Using PBEsol in GPAW, we search for the strain along [001] under uniaxial stress at which the maximum zone-centre phonon frequency without LO shift of WMo (Cmmm) lies within 0.5 cm⁻¹ of 248.7 cm⁻¹. We are restricted to the settings 0, +0.5, +1 and +1.5 %, and no other runs can be performed.

At 0 %, the starting point, the result is 252.2 cm⁻¹. The value from the first run, made at an extreme setting, is too high. Because no setting lies further out on that side, the search must turn toward the others, and the next run, with +0.5 %, gives 249.0 cm⁻¹. This is within the tolerance of the target, so the search ends here.